### Determination of the pressure at which Ti8CN3 (C222) attains a specified lattice parameter b

Which pressure gives Ti8CN3 (C222) a lattice parameter b of 8.636 Å, to a tolerance of 0.010 Å? Runs with PBEsol in VASP 6.6.1 settle the question. Calculations are available at the following settings only: 0, 4, 8 and 12 GPa.

At 0 GPa, the starting point, the result is 8.796 Å. The search has so far produced a value that is too high. Because pressure usually shortens the lattice parameters, it proceeds to 4 GPa, where the result is 8.712 Å. Linear estimation from the last two runs suggests 7.6 GPa. Taking the nearest available setting, 8 GPa, one obtains 8.634 Å. That result lies within the tolerance, and the search is complete.